The aim here is to find the strain along [0001] under uniaxial stress at which CdSe (wurtzite) attains a minimum direct gap of 1.416 eV, to within 0.006 eV. The minimum direct gap is computed with HSE06@PBE in GPAW. Before these calculations, the crystal structures had been relaxed with PBEsol. Calculations are available only at the following settings: 0, +1, +2 and +3 %.

At +2 %, the initial run returns 1.370 eV. The value is too low, but with only one point the direction is unclear. A run at 0 % gives 1.450 eV. The last two runs, joined by a straight line, point to roughly +0.9 %. At +1 %, the closest setting available, the value is 1.412 eV. That result is close enough to the target, so no further runs are needed. In total the search took three runs.

All runs mentioned in this section appear in the table below, listed chronologically.

\begin{tabular}{lr}
\hline
strain (\%) & minimum direct gap (eV) \\
\hline
2 & 1.370 \\
0 & 1.450 \\
1 & 1.412 \\
\hline
\end{tabular}